The search is among 12 crystals of space group I4/m. The target is a density of 4.19 g/cm³, within 0.10 g/cm³. Calculations are made singly, with optB88-vdW in SIESTA. The mean atomic mass of each candidate is available beforehand. It is shown here.

```
candidate,mean atomic mass (u)
Sr2ZrSnO6,48.1
ZrTi4N5,35.3
Ba2ZrPbO6,66.9
ZrW4N5,89.7
YSc4N5,33.9
Sr2NbSnO6,48.3
Ba2HfPbO6,75.6
La6GaIn8Ge,118.4
Ba2NbBiO6,67.3
Sc4AlN5,27.7
Sr2HfSnO6,56.8
Sr2TiSnO6,43.8
```

For crystals of space group I4/m, earlier results indicate that mean atomic mass and density mostly rise together. The candidates are chosen with this in mind.

The first choice is Ba2NbBiO6, with a result of 6.91 g/cm³.

Too high a value is found. Next comes ZrTi4N5, whose mean atomic mass is lower, at 35.3 u. The result is 5.73 g/cm³.

The result is too high. A lower mean atomic mass is therefore sought. Sc4AlN5 is chosen (27.7 u), and it gives 4.19 g/cm³.

The target of 4.19 g/cm³ is met by this crystal. The search stops here.